### Exercise: finding a wanted density among crystals of two elements

Problem: which of 12 crystals of two elements has a density of 5.74 g/cm³, within 0.50 g/cm³? We calculate the density one candidate at a time, with PBEsol in the unnamed code. For all candidates, the mean atomic mass is known in advance. The values are as follows.

```
candidate           mean atomic mass (u)
AlSb (zinc blende)                  74.4
AlNi2 (P-3m1)                       48.1
NiW (P4/mmm)                       121.3
PtS (P4_2/mmc)                     113.6
AlRu5 (P-62m)                       88.7
Ge5Pb3 (R3m)                       123.1
TaW (CsCl type)                    182.4
Au7Mo (Fm-3m)                      184.3
Gd2O3 (R-3c)                        72.5
Cu3Ag (Cu3Au type)                  74.6
Se2C (C222_1)                       56.7
Be3In (P-6m2)                       35.5
```

We can use a trend found in earlier results for crystals of two elements. In these crystals, the density is mostly higher where the mean atomic mass is higher. That guides our choice.

First we take Cu3Ag. Its density is 9.75 g/cm³. Too high. Next comes Be3In, with a lower mean atomic mass of 35.5 u. It yields 4.45 g/cm³. The linear estimate gives a mean atomic mass of 45.0 u. The best match left is AlNi2, at 48.1 u. The calculation gives 7.14 g/cm³. The results so far, together with the rule that guided the search, place the wanted crystal at a mean atomic mass between 35.5 u and 48.1 u. None of the untried candidates has a mean atomic mass in that range. The closest result was that of Be3In, at 4.45 g/cm³. The search therefore ends here without a match.